Screening crystals that contain magnesium for a given volume per atom

The question is which of 15 crystals that contain magnesium has a volume per atom within 0.20 Å³ of 9.90 Å³. PBE+U calculations in SIESTA are done for one candidate at a time.

The mean atomic mass of each candidate is already known and is listed below.

```
candidate,structure,mean atomic mass (u)
K2MgF4,I4/mmm,25.5
Mg2CrMoO8,Amm2,27.0
Mg2CrSO8,Amm2,21.7
CsMgF3,cubic perovskite,42.8
MgTi2CdO6,R3,32.8
Mg2CrWO8,Amm2,34.4
MgO,rock salt,20.2
Mg2TiGeO6,R3,26.5
MgTiO3,cubic perovskite,24.0
Mg2SiO4,spinel,20.1
MgGeO3,R-3,29.0
MgTiO3,R-3,24.0
MgTiO3,R3c,24.0
MgSeO4,Cmcm,27.9
Mg2TiO4,spinel,22.9
```

The choice was guided by earlier results for crystals that contain magnesium, in which a higher mean atomic mass mostly comes with a larger volume per atom. For the first candidate, MgTiO3 (R-3), the result is 10.75 Å³. The value exceeds the target. Next is MgO, whose mean atomic mass is lower, at 20.2 u. The result is 9.80 Å³. Since the result agrees with 9.90 Å³, this crystal is the one that was looked for.